### Which pressure gives Al (P6_3/mmc) the maximum zone-centre phonon frequency without LO shift we want

So for Al (P6_3/mmc), we're looking for the pressure where the maximum zone-centre phonon frequency without LO shift comes out at 324.52 cm⁻¹, within 2.00 cm⁻¹. The runs are PET-OMAD-S, done in UPET 0.3.1. The choices are 0, 1.5, 3 and 6 GPa. Those are the only settings we can run.

Start with 1.5 GPa. It comes out at 319.51 cm⁻¹. We're below the target. Which way to move? One run can't say. So we try 6 GPa, and get 364.31 cm⁻¹. So the target lies between the results at 1.5 GPa and 6 GPa. We pick 3 GPa, which sits between them. It gives 330.99 cm⁻¹. Look at 1.5 GPa and 3 GPa. They are next to each other, and 324.52 cm⁻¹ lies between their results. But neither is within the tolerance. 1.5 GPa is closer, with 319.51 cm⁻¹. If we join the two results with a straight line, we reach 324.52 cm⁻¹ at roughly 2.2 GPa.

The table below lists every run so far, in order.

```
pressure (GPa)  max. phonon at Γ, no LO shift (cm⁻¹)
1.5                                           319.51
6                                             364.31
3                                             330.99
```